Goal: the biaxial strain in the (0001) plane where Sc4InN5 (R-3m)'s minimum direct gap comes to 1.88 eV, within 0.01 eV. Calculations are done with rSCAN in VASP. All structures had been relaxed with LDA first. That is a different method from the one used here. The available settings are -2, -1, 0, +1 and +2 %, and no others.

At +1 %, the first run gives 1.85 eV. The result is too low. To find which way to go, the next run is at -1 %. It gives 1.69 eV.

The last step went the wrong way. The next run is at +2 %, on the other side. It gives 1.92 eV. The results for +1 % and +2 % bracket 1.88 eV. Both miss the tolerance. We report +1 % as the closest, with 1.85 eV. A straight line through the two results gives about +1.4 % for the target.